### Biaxial strain in the (0001) plane and the band gap of Li8HfO6 (R-3)

The runs below seek the biaxial strain in the (0001) plane at which Li8HfO6 (R-3) has a band gap of 7.23 eV, within 0.03 eV. All of them were carried out with HSE06@PBE in GPAW 26.7.0. The geometries come from an earlier relaxation with PBEsol and were kept as they were for the present calculations. Calculations in this data set can be run only at 0, +1.2, +2.4 and +3.6 %, and no intermediate settings are available.

The initial run is made at 0 % and gives 7.36 eV. The search began at one end of the settings, where the result turned out too high. Only one direction was left open after that, and the following run, at +1.2 %, gave 7.25 eV. That result lies close enough to the target of 7.23 eV, and no further runs were needed.